### Finding the pressure that gives SiO2 (P3_221) the lattice parameter a I want

Which pressure brings the lattice parameter a of SiO2 (P3_221) to 4.6159 Å, within 0.0200 Å, can be answered with mBEEF calculations in VASP, and that is what was done here. Runs are only possible at 0, 4, 8 and 12 GPa, so the answer has to come from one of those settings.

At 0 GPa, the first result is 4.9745 Å. Because pressure usually shortens the lattice parameters, a result that is too high points toward 4 GPa. Running that setting gives 4.8214 Å.

A linear estimate from the last two results points to roughly 9.4 GPa. Running at 8 GPa, the nearest setting to that, gives 4.7107 Å. From a straight line through the last two runs, the target should be met at around 11.4 GPa. The closest setting is 12 GPa, and it gives 4.6193 Å. The result is within the tolerance, which ends the search after four runs.